**The density across crystals that contain zinc: looking for a given value**

Which of 11 crystals that contain zinc has a density of 4.686 g/cm³, within 0.100 g/cm³? To find out, I calculated the density for one candidate at a time. I used r2SCAN in VASP 6.6.1.

For all candidates, the mean atomic mass is already available. The following table lists it.

\begin{tabular}{lr}
\hline
candidate & mean atomic mass (u) \\
\hline
Mg3ZnSe4 (P4/mmm) & 57 \\
LaZnPO (P4/nmm) & 63 \\
ZnPb3Te4 (Cmmm) & 150 \\
Zn3Pt3Sn2 (Pmm2) & 127 \\
MgZn2CdTe4 (Pmm2) & 97 \\
Mg5ZnO6 (P31m) & 24 \\
Zn2SiGeAs4 (Ama2) & 66 \\
MgZnCdSe3 (P3m1) & 73 \\
Zn3SeS2 (R3) & 57 \\
ZnHg3Se4 (Cm) & 123 \\
Mg4Zn3O7 (R3m) & 29 \\
\hline
\end{tabular}

We use a trend to guide the search. For crystals that contain zinc, earlier results link a higher mean atomic mass to a higher density in most cases.

I started with MgZn2CdTe4. The calculation gives 5.137 g/cm³.

Since the value is too high, the search moves to a lower mean atomic mass. The next candidate is MgZnCdSe3, with 73 u. It gives 4.688 g/cm³.

The target of 4.686 g/cm³ is met within the tolerance. The search over crystals took two runs.